**Pressure needed for the target lattice parameter a of Li2Te (antifluorite)**

The task is to find the pressure giving Li2Te (antifluorite) a lattice parameter a of 6.432 Å, to within 0.030 Å. Runs are done with CHGNet 0.3.0 in the chgnet package. Calculations can be run at 0, 2, 4 and 6 GPa and at no other settings.

The first run, at 0 GPa, gives 6.504 Å. The value so far is too high. Since pressure usually shortens the lattice parameters, the next run used 4 GPa, which gave 6.265 Å.

A straight line through the last two runs reaches the target at about 1.2 GPa. The nearest available setting, 2 GPa, gives 6.364 Å. The search ends without a match. Between the neighbouring settings 0 GPa and 2 GPa the result crosses 6.432 Å, but neither falls within tolerance. 2 GPa comes closest, with 6.364 Å, and a straight line between the two gives about 1.0 GPa.